Calculations with PBEsol in Quantum ESPRESSO 7.5 are used to find which of 15 crystals of space group R3m that contain phosphorus reaches a band gap of 0.384 eV, within 0.050 eV. We go through the candidates one by one. A different method, PBE, was used to relax the structures first.

Each candidate comes with a known mean atomic mass, as listed here.

```
candidate    mean atomic mass (u)
In5Sb4P                     109.2
GaInAsP                      72.6
In2AsP                       83.9
Al2Ga3P5                     41.8
AlGaSbP                      62.4
Al3Ga4As4P3                  53.7
Ga3Sb2P5                     60.8
Al5B2As5P2                   42.4
Al5As2P3                     37.8
Al5As3P2                     42.2
B2PN                         16.7
Ga4As3P                      66.8
Ga2In3As3P2                  77.1
GaIn3P4                      67.3
Al2SbP                       51.7
```

For crystals of space group R3m that contain phosphorus, earlier results suggest a pattern. Where the mean atomic mass is higher, the band gap is mostly smaller. We let this guide the search.

1. Our first calculation is for In2AsP. The band gap is 0.000 eV.
2. That is too low, so next we pick a crystal with a lower mean atomic mass: Ga4As3P, at 66.8 u. It gives 0.352 eV.

We are now within the tolerance, so this is the crystal the search was meant to find.